The volume per atom of AlIn3Pt2 (Cmmm) depends on the biaxial strain in the (001) plane. Target: 20.219 Å³, tolerance 0.050 Å³. Each run is a PBEsol calculation in VASP. Runs are possible at -4.5, -3, -1.5 and 0 % only.

Run 1 at -3 % gives 19.907 Å³. It is known that stretching a crystal usually gives it more volume. The value is too low, so 0 % is the next setting. It gives 20.483 Å³. The last two points, joined by a straight line, hit the target near -1.4 %. Next run: -1.5 %. Result: 20.203 Å³. This falls within the tolerance, and the search is done.